The question addressed was at which biaxial strain in the (001) plane the mean nearest-neighbour distance of FeSiGe (Cmmm) attains 2.425 Å, within 0.003 Å. It was answered by PBEsol calculations performed with GPAW 26.7.0. The accessible settings are restricted to -3, -2, -1 and 0 %, and no runs are possible at any other value.

The search was started at 0 %. The result was 2.432 Å. So far the result is too high. It is known that stretching a crystal usually moves its atoms apart. Accordingly, -2 % is chosen as the next setting, and 2.405 Å is obtained.

The target falls between the values obtained at -2 % and 0 %. An intermediate run at -1 % gave 2.419 Å. No setting is found that meets the tolerance. The results for the neighbouring settings -1 % and 0 % enclose the target of 2.425 Å without reaching it closely enough. The best result, 2.419 Å, is recorded for -1 %. Linear interpolation gives about -0.5 % as the point where the target would be met.

The runs are summarized below in chronological order.

| strain (%) | mean nearest-neighbour distance (Å) |
|---|---|
| 0 | 2.432 |
| -2 | 2.405 |
| -1 | 2.419 |